**Search over share of Br replaced by Cl for a wanted density of CsScBr3 (cubic perovskite)**

At which share of Br replaced by Cl does the density of CsScBr3 (cubic perovskite) come to 3.988 g/cm³, within 0.040 g/cm³? Calculations with PBEsol, run in GPAW, are used to settle this. No runs can be made between the listed settings, which are 0, 33.3, 66.7 and 100 %.

The search begins at 100 %, where the calculation gives 3.648 g/cm³. With the starting setting at the edge of what is available and its result below the target, the search can only proceed in one direction. It moves to 33.3 %, where the calculation returns 4.264 g/cm³. The linear estimate from the last two runs is about 63 %. Taking the nearest available setting, 66.7 %, the calculation gives 3.972 g/cm³. The result is within the tolerance, so the workflow accepts it and stops the search.